For YScNb2O8 (P2), the biaxial strain in the (001) plane giving an in-plane stress of 1.3 GPa within 0.3 GPa is located with PBEsol calculations in VASP 6.6.1. Computations were restricted to -1.5, -0.75, +0.75 and +1.5 %.

The first run, at -1.5 %, gives -2.8 GPa.

The value so far is too low. Since more stretching needs more tensile stress, the next setting is -0.75 %, which gives -1.3 GPa.

A linear estimate from the last two runs puts the target at about +0.55 %. The nearest setting available is +0.75 %, which gives 1.1 GPa.

This meets the target within tolerance, which ends the search.

For reference, the complete sequence of runs is tabulated below.

| strain (%) | in-plane stress (GPa) |
|---|---|
| -1.5 | -2.8 |
| -0.75 | -1.3 |
| 0.75 | 1.1 |